This section searches 14 crystals of three elements for a crystal with a density of 11.48 g/cm³, allowing a deviation of 0.30 g/cm³. Calculations with PBE in VASP are carried out for one candidate after another. For all candidates, the mean atomic mass is available in advance, as shown below.

```
candidate          mean atomic mass (u)
MgHg2Te3 (Imm2)                   134.7
ZnCoTe2 (P3m1)                     94.9
LiAu7O4 (C2/m)                    120.8
Fe2SbP (P-6m2)                     66.1
RbLuS2 (R-3m)                      81.1
NbSiAs (P4/nmm)                    65.3
ZrNb5N6 (P-3m1)                    53.3
HfTi2O6 (C222)                     41.1
Mg2ZnN2 (P-3m1)                    28.4
HfNbC2 (Fd-3m)                     73.9
TaVO5 (Pmc2_1)                     44.6
SrCdF4 (R-3m)                      46.0
CaRuO3 (I4/mcm)                    37.8
AlFeCo2 (Heusler)                  50.2
```

In earlier results for crystals of three elements, those with a higher mean atomic mass mostly had a higher density. The search relies on this trend when choosing candidates. The calculation for CaRuO3, the first candidate, gives 5.36 g/cm³. Because the last result is too low, the search moves to a crystal with a higher mean atomic mass, namely LiAu7O4 (120.8 u). The result is 11.53 g/cm³. Since this result is within the tolerance of the target value, the search among the candidates is complete.